# GeTe (R3m): setting the minimum direct gap by pressure

Sought here is the pressure that gives GeTe (R3m) a minimum direct gap of 0.65 eV within 0.02 eV. The values come from LDA (VWN) in FLEUR. Geometries come from an earlier relaxation with PBE. Sampling is restricted to 0, 1, 2 and 4 GPa, with nothing in between.

With 0 GPa as the starting point, the value is 0.75 eV. Too high: that was the outcome of the first run, made at the end of the available range. With the search now confined to one side, 1 GPa is tried next and gives 0.68 eV.

That step went the right way but not far enough, so 2 GPa is next. It gives 0.60 eV. Between 1 GPa and 2 GPa lies the target, 0.65 eV, but neither of these neighbouring settings comes within the tolerance. 1 GPa gives the closest result, 0.68 eV. Interpolating linearly between the two results gives an estimate of about 1.4 GPa.